We have been determining, by calculation with PET-MAD-S 1.6+D3(BJ) in UPET 0.3.1, which biaxial strain in the (0001) plane gives Bi3SbTe6 (R3m) a mean nearest-neighbour distance of 3.0684 Å to within 0.0008 Å. Our runs are restricted to -1.5, -1, -0.5 and 0 %, which means any answer must come from among these points.

The search opened with a run at 0 %, which gave 3.0748 Å. Since stretching a crystal usually moves its atoms apart, and the value found so far was too high, the search shifted to −0.5 %, where the result was 3.0707 Å. A straight line through the last two runs reaches the target at about −0.78 %. The nearest available setting is −1 %, and the run there gave 3.0665 Å. With the neighbouring settings −1 % and −0.5 % bracketing the target of 3.0684 Å but neither result within the tolerance, the search concluded without success. Of the two, −1 % came nearest, at 3.0665 Å. Linear interpolation between them gives an estimate of about −0.77 %.